I looked for the strain along [010] under uniaxial stress at which the volume per atom of Ti2I3Cl3 (Pm) reaches 29.603 Å³, within 0.020 Å³, by calculating it with PBE+D3(BJ) in VASP. Only 0, +0.75, +1.5 and +2.25 % can be used as settings.

At 0 %, the first calculation yields 29.470 Å³.

I found the value to be too low. As stretching a crystal usually gives it more volume, the next setting to try was +0.75 %, and it gave 29.601 Å³. That is close enough to the target of 29.603 Å³, and no further runs were needed.